Suppose we need the density of NbN (NiAs type) to be 8.290 g/cm³, to within 0.020 g/cm³. At which biaxial strain in the (11-20) plane does that happen? Calculations with PBE in CP2K can tell us. In this tutorial, the only settings we can run are -3, -2, -1 and 0 %.

The first calculation, at 0 %, gives 8.183 g/cm³. So far the value is too low. Since stretching a crystal usually lowers its density, the next setting should lie on the side this points to, so we try -2 %. It gives 8.407 g/cm³. Using a straight line through the two latest results, the estimate is about -1.0 %. The closest setting we can use is -1 %, and it yields 8.295 g/cm³. Here the result matches the target of 8.290 g/cm³ within the tolerance, and the search ends.

Below, each run from the steps above appears once, in the same order as in the text.

```
strain (%)  density (g/cm³)
0                     8.183
-2                    8.407
-1                    8.295
```